Using PBEsol in VASP 6.6.1, I searched for the strain along [0001] under uniaxial stress that gives LiVO2 (R-3m) a maximum zone-centre phonon frequency without LO shift of 621 cm⁻¹, within 1 cm⁻¹. Runs were possible only at -3, -2, -1 and 0 %, so the answer is limited to these settings.

I start at 0 %, which gives 608 cm⁻¹.

The first run uses the setting at one end of the range and gives a value that is too low. Only settings on one side remain, so -2 % comes next. It gives 621 cm⁻¹. This result is within the tolerance, which ends the search after two runs.